Using PBE in Quantum ESPRESSO, runs at several settings of the pressure are made until the lattice parameter c of Hf2Ti3O10 (R-3m) lies within 0.04 Å of 41.22 Å. Calculations are available only at 0, 5, 10 and 15 GPa.

The first run, at 5 GPa, gives 41.73 Å. Given that pressure usually shortens the lattice parameters and that the present value is too high, the next run uses 10 GPa. Its result is 41.47 Å. A straight line through the two latest runs meets the target at roughly 14.8 GPa. The next run is therefore at 15 GPa, the nearest available setting, giving 41.22 Å. This meets the target of 41.22 Å within the tolerance, and no further runs are needed.